Which biaxial strain in the (001) plane gives PbS (rock salt) a density of 7.39 g/cm³, within 0.01 g/cm³? Calculations with PBE in Quantum ESPRESSO settle this. We pick the answer from -1, -0.5, 0, +0.5 and +1 %, because those are the only settings we can run.

At 0 %, the first calculation yields 7.33 g/cm³. With the value too low, we turn to -1 %, because stretching a crystal usually lowers its density. This run gives 7.45 g/cm³. A straight line through the last two runs reaches the target at about -0.50 %. The nearest available setting is -0.5 %, which gives 7.39 g/cm³. That hits the target. The search ends at -0.5 % with 7.39 g/cm³, after three runs.